### Looking among crystals of space group Cmcm for one with the wanted electronic permittivity

We want to find, among 16 crystals of space group Cmcm, one with an electronic permittivity of 5.98, give or take 0.10. I calculate the electronic permittivity with PBEsol in VASP for one candidate after the other. Here is the band gap of each candidate, as known from earlier calculations:

```
candidate,band gap (eV)
ScVO4,3.0
NaIO2F2,4.2
BaSO4,5.7
Li2SO4,6.1
Na2CrO4,2.7
AgCl,0.3
NaMgF3,6.7
BaO2,2.5
TiSiO4,1.6
PbBiClO2,1.9
CsNaCl2,4.7
NaTaO3,2.4
KAgO2,1.0
MgHf2O5,4.8
Al2O3,4.5
RbAg2I3,2.1
```

What helps here is that, for crystals of space group Cmcm, earlier results show a larger band gap mostly going with a lower electronic permittivity. I picked candidates on that basis.

First came NaTaO3. Its electronic permittivity came out at 5.34.

Since the result is below the target, I moved to a smaller band gap and took TiSiO4 (1.6 eV), which gave 4.66.

With TiSiO4, the result went the wrong way, which shows that the band gap doesn't decide everything. I continued the search. Since the result is below the target, I moved to a smaller band gap and took AgCl (0.3 eV), which gave 5.95.

Since that is close enough to 5.98, this crystal is the one the search was meant to find, and the search ends after three runs.